At which thickness of a film with (001) faces does the mean nearest-neighbour distance of PaC2 (I4/mmm) come to 1.675 Å, within 0.001 Å? We answer this with r2SCAN calculations in the unnamed plane-wave code. Runs are available at 6.1, 9.1, 12.2 and 15.2 Å and at no other setting.

The search begins at 15.2 Å, which gives 1.681 Å. The opening run at the edge of the range returns a value above the target. That leaves settings on one side only, and 12.2 Å comes next, with a result of 1.677 Å. Since the last step goes the right way but stops short, we move on to 6.1 Å and get 1.653 Å. With the target between the values at 6.1 Å and 12.2 Å, we try 9.1 Å, between the two, and get 1.674 Å. This falls inside the tolerance, and no further run is needed.